Among 12 crystals that contain zinc, a crystal with a volume per atom of 25.85 Å³, within 0.60 Å³, was sought by calculating the volume per atom of one candidate after another with LDA in VASP.

The mean atomic mass of each candidate is already known and is listed in the following table.

| candidate | structure | mean atomic mass (u) |
|---|---|---|
| Zn2Cd2TeSe3 | R3m | 90.0 |
| MgZn2CdO4 | P-4m2 | 41.4 |
| Li6Zn2Pd6GeSn | Fmm2 | 62.6 |
| Zn4PbSe5 | Imm2 | 86.4 |
| Y3ZnN | Pm-3m | 69.2 |
| MgZnO2 | Cmmm | 30.4 |
| ZnSn6S7 | I-4m2 | 71.6 |
| LaZn3As2P | P-6m2 | 73.7 |
| Mg2ZnO3 | P3m1 | 27.0 |
| ZnCd3Te2Se2 | P3m1 | 102.0 |
| SrCa3Zn2W2O12 | P1 | 44.9 |
| MgZn5Se6 | P3m1 | 68.8 |

Earlier results for crystals that contain zinc show that those with a higher mean atomic mass mostly have a larger volume per atom, and this trend guided the choice.

For Li6Zn2Pd6GeSn, the first crystal calculated, the volume per atom is 13.72 Å³. Since the value falls short of the target, the next candidate is ZnCd3Te2Se2, whose mean atomic mass is higher at 102.0 u. Its result is 28.67 Å³. According to a linear estimate, the target corresponds to a mean atomic mass of about 94.6 u. The candidate closest to this among those left is Zn2Cd2TeSe3 (90.0 u), with a result of 25.86 Å³. This crystal is therefore the one that was sought, and the search ended there.